Question: which of 16 point defects in crystals that contain tungsten has a maximum gap near the Fermi level of 1.220 eV, within 0.040 eV? Method: GFN1-xTB in tblite, one candidate per run.

The table lists the change in volume per atom of each candidate, taken from earlier calculations.

```
candidate   crystal structure                                                              defect  change in volume (%)
W4SeS7                     Cm                                                             14.3% P                -2.847
WMoSe2S2                 P3m1                                           P-doped, cell of 36 atoms                -0.641
W3SeS5                     Cm                                          Mo-doped, cell of 27 atoms                 0.202
W3Se2S4                  P3m1                                          Cl-doped, cell of 36 atoms                 0.688
WSe2                 P6_3/mmc                                           I-doped, cell of 24 atoms                 2.631
W2SeS3                   Pmm2                                           P-doped, cell of 24 atoms                -1.680
W3MoS8                   Pmm2                                                             12.5% P                -2.489
W4Se7S                   P3m1                                          Mo-doped, cell of 36 atoms                 0.293
W2Mo2Se3S5                 Cm                                          Cr-doped, cell of 24 atoms                -2.710
W2MoS6                     Cm                                          Ta-doped, cell of 36 atoms                -0.969
WMo3Se4S4                  Cm                                                             16.7% V                -2.799
WMoSe4                  P-6m2                                           S-doped, cell of 24 atoms                -0.757
WMo3Se6S2                  Cm                                          Cr-doped, cell of 24 atoms                -2.930
W3MoSe3S5                  Cm                                                               10% P                -1.237
WMoS4                   P-6m2  Nb-doped, +3% biaxial strain in the (0001) plane, cell of 24 atoms                -0.600
WMoSeS3                  P3m1                                           P-doped, cell of 24 atoms                -1.348
```

The choice is guided by earlier results for point defects in crystals that contain tungsten. In these, a larger change in volume per atom mostly comes with a larger maximum gap near the Fermi level.

The first run is for S-doped WMoSe4. Its maximum gap near the Fermi level is 1.134 eV. This is too low. A crystal with a larger change in volume per atom is next: P-doped WMoSe2S2, with -0.641 %. It gives 0.691 eV. P-doped WMoSe2S2 did not behave as the rule of thumb expects. Its result went further from the target. So the change in volume per atom alone does not decide. Since the value is too low, we picked Cl-doped W3Se2S4, which has a larger change in volume per atom of 0.688 %. The result is 1.198 eV. That is close enough to 1.220 eV. This crystal is the one looked for.